The aim is to find, among 11 point defects in crystals that contain silicon, one with a defect formation energy of 11.81 eV, give or take 0.50 eV. Candidates are calculated one by one with PBEsol in Quantum ESPRESSO. From previous calculations, the outward shift of the neighbours of every candidate is known. The table lists them.

| candidate | crystal structure | defect | mean outward shift of neighbours (Å) |
|---|---|---|---|
| ZnSiO3 | R32 | Si-on-Zn antisite, cell of 40 atoms | −0.2 |
| BaPtSi3 | I4mm | Ba vacancy, cell of 24 atoms | −0.1 |
| Si5GeSn2 | Pmm2 | Ge-on-Si antisite (next to 1 Ge, 2 Si and 1 Sn), cell of 32 atoms | 0.0 |
| SiGe5N8 | Pm | Si-on-Ge antisite (site 1 of 5), cell of 28 atoms | −0.1 |
| Si2GeO6 | C2 | Si-on-Ge antisite, cell of 36 atoms | −0.1 |
| Zr6AlSiC4 | P-6m2 | Zr vacancy (site 1 of 3), cell of 35 atoms | 0.1 |
| Si5GeN8 | I-4 | Si vacancy (site 2 of 2), cell of 27 atoms | 0.2 |
| Si2CN4 | Aea2 | Si vacancy, cell of 27 atoms | 0.2 |
| Si3Ge3N8 | C2 | Si vacancy (site 2 of 2), cell of 27 atoms | 0.1 |
| Si4GeC3 | P-43m | Ge-on-Si antisite, cell of 32 atoms | 0.1 |
| Si2GeC | Pmm2 | Si vacancy (next to 2 C), cell of 31 atoms | 0.2 |

Previous results for point defects in crystals that contain silicon point to a simple pattern. Where the outward shift of the neighbours is larger, the defect formation energy is mostly higher as well, and the search follows that. The search opens with the Zr vacancy in Zr6AlSiC4, and the result is 6.25 eV. Below target. Next is the Si vacancy in Si2CN4, chosen for its larger outward shift of the neighbours (0.2 Å), and it gives 12.07 eV. That matches 11.81 eV closely enough, so this crystal is the one.